**Searching among crystals of four elements for a target bulk modulus**

We search among 9 crystals of four elements for a crystal with a bulk modulus of 143.19 GPa, within 7.00 GPa. We calculate the bulk modulus for one candidate at a time with PET-OMat-S+D3(BJ) in UPET.

Earlier calculations provide the volume per atom of each candidate, listed in the following table.

```
candidate    structure  volume per atom (Å³)
Cd3HgTe3Se          Cm                33.270
YScAlN3           P3m1                11.238
InBAsP             R3m                19.261
In6Te4Se3S2         Cm                29.413
MgCdSn2P4          I-4                24.884
AlInBN3           P2_1                 9.922
GaInBiAs           R3m                30.288
Bi2SeSCl2       Pmc2_1                26.803
Al2InBSb4           Pm                27.306
```

The choice of candidates follows a trend seen in earlier results for crystals of four elements. In these, a larger volume per atom usually comes with a lower bulk modulus.

The search begins with In6Te4Se3S2, which yields 32.33 GPa. A smaller volume per atom should raise the result, so we calculate InBAsP, with 19.261 Å³, and find 76.92 GPa. Since the result is too low, the next candidate has a smaller volume per atom. YScAlN3 (11.238 Å³) gives 199.13 GPa. The results to date and the search rule narrow the volume per atom of the wanted crystal to the range from 11.238 Å³ to 19.261 Å³. No candidate that we have not yet tried falls within it, so the search stops after three runs. The closest value comes from YScAlN3, at 199.13 GPa.